Target: a minimum direct gap of 1.66 eV for GaInO3 (R32), with a tolerance of 0.02 eV. We vary the biaxial strain in the (0001) plane and calculate each case with PBE in Quantum ESPRESSO. The available runs are at -2.4, -1.2, 0, +1.2 and +2.4 % only.

The first run, at 0 %, gives 1.60 eV.

Too low, and with a single point the direction is unclear. A second run at -2.4 % gives 1.69 eV.

Drawing a line through the last two points puts the target near -1.6 %. We take -1.2 %, the closest option, and get 1.65 eV.

That lands within the tolerance around the target 1.66 eV, and we stop.